Calculations with revPBE in PySCF were made, one candidate at a time, to find which of 8 crystals that contain tellurium had a minimum direct gap of 0.518 eV within 0.010 eV. Before these calculations, the structures had been relaxed with PBE. For all candidates the mean atomic mass was known in advance:

| candidate | mean atomic mass (u) |
|---|---|
| CdTe (wurtzite) | 120.00 |
| Ag6TeSBr2 (C2) | 96.67 |
| Ag6TeSCl2 (C2) | 87.78 |
| GeSnTe2 (Pm) | 111.63 |
| Cd5TeSe4 (I-4m2) | 100.55 |
| Ca4TeCI2 (C2/m) | 69.22 |
| Ge2TeS (Cm) | 76.23 |
| Ag6TeSI2 (C2) | 106.07 |

For crystals that contain tellurium, a higher mean atomic mass had mostly gone with a smaller minimum direct gap in earlier results, and this was used to decide which candidate to try.

First, Cd5TeSe4 was calculated: 0.482 eV. Since the value fell short of the target, Ag6TeSBr2, with its lower mean atomic mass of 96.67 u, was taken next, giving 0.522 eV. That result was within the tolerance, and the search among the crystals ended with this one.